### CaSiO3 (cubic perovskite): volume per atom as controlled by pressure

The question addressed here is what pressure gives CaSiO3 (cubic perovskite) a volume per atom of 8.89 Å³, to within 0.02 Å³. Each step is a calculation with CHGNet 0.3.0+D3(BJ), carried out in the chgnet package. The available settings are limited to 0, 3, 6 and 9 GPa.

The first run, at 0 GPa, gives 9.14 Å³.

The value so far is too high. Since pressure lowers the volume per atom, the next run used 3 GPa, which gave 9.03 Å³.

The last two runs, joined by a straight line, point to about 6.8 GPa. Taking the nearest available setting, 6 GPa, gives 8.89 Å³.

The result falls within the tolerance, which completes the search.